Consider 13 crystals that contain yttrium. Using PBEsol in CP2K 2026.2, we calculate the bulk modulus candidate by candidate until one reaches 173.67 GPa within 5.00 GPa. The mean nearest-neighbour distance of every candidate is already known from earlier calculations, and the values are collected in the following table.

```
candidate     structure  mean nearest-neighbour distance (Å)
YPtP       half-Heusler                                 2.70
Y4PS3             Pm-3m                                 2.75
YAl2        cubic Laves                                 2.93
Y4PTe3            Pm-3m                                 3.00
YInN2            P4/mmm                                 2.39
YInN2              P3m1                                 2.20
La3YN             Pm-3m                                 2.81
RbYS2              R-3m                                 2.89
CaY4CdSe8         F-43m                                 2.76
Y4PSe3            Pm-3m                                 2.84
YTlSe2             R-3m                                 2.96
YIn3N4            Pm-3m                                 2.37
YB6               Pm-3m                                 1.82
```

Earlier results for crystals that contain yttrium show that mean nearest-neighbour distance and bulk modulus mostly move in opposite directions, so that a larger mean nearest-neighbour distance tends to go with a smaller value of bulk modulus. We use this to guide the choice among the candidates.

1. Beginning with La3YN, we find 55.98 GPa.
2. The value lies below the target, so the next candidate should have a smaller mean nearest-neighbour distance. We take YInN2 (P3m1), with 2.20 Å, and obtain 111.73 GPa.
3. Since the result is too low, we choose YB6, whose mean nearest-neighbour distance of 1.82 Å is smaller. The calculation gives 173.64 GPa.

This time we obtain 173.64 GPa for YB6, which meets the target after three runs.